Calculations with PBEsol in VASP 6.6.1 are used to find out which share of Te replaced by I brings the lattice parameter c of LuTe (NiAs type) to 7.63 Å, to within 0.02 Å. No settings other than 0, 5.56, 12.5 and 25 % can be used in the calculations.

The search starts at 12.5 %, where the result is 7.83 Å. This is higher than the target. To see which direction helps, a second run is made at 0 %, with a result of 7.64 Å. This result is close enough to the target of 7.63 Å, and the search stops after two runs.